We seek the pressure at which the lattice parameter a of HgTe (zinc blende) equals 6.3924 Å to within 0.0090 Å. The calculations use Stillinger-Weber as implemented in LAMMPS. Runs are limited to 0, 1, 2 and 4 GPa, and no intermediate settings are available.

Starting at 0 GPa, we obtain 6.4600 Å. So far the value is too high. It is known that pressure usually shortens the lattice parameters. The search therefore moves to 1 GPa, which gives 6.4111 Å. The direction was correct, but the step was not large enough, so a run at 2 GPa follows. It yields 6.3657 Å. None of the available settings gives a result within the tolerance of the target value. The target, 6.3924 Å, lies between the results for 1 GPa and 2 GPa, which are adjacent settings. The closest result is 6.4111 Å, for 1 GPa, and a straight line between the two results meets the target at about 1.4 GPa.

For reference, every run discussed so far is summarised below, in the order in which it was made.

```
pressure (GPa)   a (Å)
0               6.4600
1               6.4111
2               6.3657
```